Calculations with HSE06@PBE in GPAW are used to determine the biaxial strain in the (11-20) plane at which Na3Sb (P6_3/mmc) reaches a minimum direct gap of 0.87 eV, allowing a deviation of 0.01 eV. The crystal structures used in these calculations had previously been relaxed with PBEsol. Calculations are available only at -2.4, -1.2, 0, +1.2 and +2.4 %, so the answer can be given only in terms of these settings.

A first calculation at 0 % gives a value of 1.05 eV. This value is above the target, and to find out which way to proceed a second run is made at -1.2 %, which gives 1.10 eV. The last step went the wrong way, so the next run is made on the other side, at +2.4 %, giving 0.87 eV. This falls within the tolerance around the target of 0.87 eV, so the search closes after three runs.